A target effective electron mass among crystals that contain calcium

We search 12 crystals that contain calcium for an effective electron mass of 0.558 mₑ, within 0.040 mₑ, running PBE in VASP for one candidate at a time. Earlier calculations give the following values of band gap for the candidates:

| candidate | band gap (eV) |
|---|---|
| SrCa2F6 (I4/mmm) | 6.864 |
| Ca3ZrSn2O9 (Cmmm) | 2.429 |
| CaZrAl2O6 (I-42m) | 2.751 |
| CaZnCd2O4 (P1) | 0.745 |
| Ca4Sb2O (I4/mmm) | 0.914 |
| Ca2TiSiO6 (P4/mmm) | 2.187 |
| Ca2ZrSnO6 (Amm2) | 2.862 |
| BaCaHfTiO6 (F-43m) | 2.431 |
| CaSe (rock salt) | 2.081 |
| Ca2CrWO8 (I-4m2) | 2.748 |
| Ca2Br2O (Cmmm) | 3.309 |
| Ba2CaSn3O9 (P4/mmm) | 0.630 |

The choice is guided by earlier results for crystals that contain calcium, where a larger band gap mostly went along with a larger effective electron mass. Candidate one: Ca2Br2O. Result: 0.341 mₑ. That's too low, so next is a crystal with a larger band gap: SrCa2F6, at 6.864 eV. It gives 0.559 mₑ. The value is within the tolerance, so the search ends with this crystal after two runs.